Let us find, among 9 crystals that contain titanium, one whose mean nearest-neighbour distance is 2.486 Å within 0.020 Å. We calculate the candidates one by one with PBEsol in VASP.

For every candidate the mean atomic mass is already known. Here it is:

| candidate | structure | mean atomic mass (u) |
|---|---|---|
| TiNi5Si2B | Amm2 | 45 |
| Hf2TiVSi4 | Pm | 71 |
| Ti4CN3 | Pm-3m | 31 |
| Ti2NbMoC4 | Cmm2 | 42 |
| Ti2GaCuO6 | R3 | 32 |
| RbLaTiNbO6 | F-43m | 46 |
| Ti2TaN3 | Cm | 53 |
| Ti3Co8Mo | R3m | 59 |
| HfTi | CsCl type | 113 |

Earlier results for crystals that contain titanium show that those with a higher mean atomic mass mostly have a larger mean nearest-neighbour distance. We use this to guide the choice.

Our first calculation is for Ti2NbMoC4, and it gives a mean nearest-neighbour distance of 2.171 Å. Being below the target, the result points to a higher mean atomic mass. For Hf2TiVSi4 (mean atomic mass 71 u), the calculation gave 2.497 Å. So this crystal is the one we were looking for.